Screening crystals that contain rhenium for a target mean nearest-neighbour distance

We look for a crystal among 11 crystals that contain rhenium whose mean nearest-neighbour distance is 2.15 Å, to within 0.03 Å. Each candidate is calculated in turn, using MACE-MPA-0 in MACE 0.3.16. Below, the candidates are listed with their known mean atomic mass.

| candidate | structure | mean atomic mass (u) |
|---|---|---|
| ReWO6 | Pmma | 58.26 |
| ReMo4 | C2/m | 114.00 |
| Zn4GaRe | F-43m | 86.24 |
| TaReB | Fmmm | 125.99 |
| Mn3Al2Re | Amm2 | 67.50 |
| ReB | I4_1/amd | 98.51 |
| ReO3 | ReO3 type | 58.55 |
| TiTaNb2Re4 | P2/m | 144.93 |
| PtRuRe2Si2 | Pmn2_1 | 120.79 |
| Fe3Pt2Re3 | Amm2 | 139.54 |
| HfReSi | P-62m | 130.93 |

Within crystals that contain rhenium, the mean atomic masses and mean nearest-neighbour distances from earlier results mostly rise together. A higher mean atomic mass thus points to a larger mean nearest-neighbour distance. This guides which candidate is tried next.

Candidate one is ReO3. Its calculated mean nearest-neighbour distance is 1.90 Å. This is too low. A crystal with a higher mean atomic mass is next: Zn4GaRe, with 86.24 u. It gives 2.58 Å. The target is estimated at a mean atomic mass of about 68.73 u by a straight line through the last two points, and Mn3Al2Re, with 67.50 u, is the closest remaining choice. It gives 2.45 Å. The search does not find the wanted crystal. Its mean atomic mass is expected between 58.55 u and 67.50 u, according to the results and the guiding rule. No untried candidate has a mean atomic mass in that interval. The best result so far belongs to ReO3, with 1.90 Å. This conclusion rests on three runs in total.